Using PBEsol in GPAW 26.7.0, we look for the pressure that brings the mean nearest-neighbour distance of TaWMo2Si8 (Cmm2) to 2.599 Å, within 0.001 Å. Runs are available at 0, 1.5, 3 and 6 GPa and at no other setting, so the answer must be one of these.

A first calculation at 0 GPa gives 2.610 Å. The last value is too high, and pressure usually brings the atoms closer together. So we step to 1.5 GPa, where the calculation returns 2.605 Å. A linear estimate from the last two runs points to about 3.3 GPa. We run at 3 GPa, the closest setting we have, and get 2.599 Å. The result matches 2.599 Å within the tolerance, which ends the search.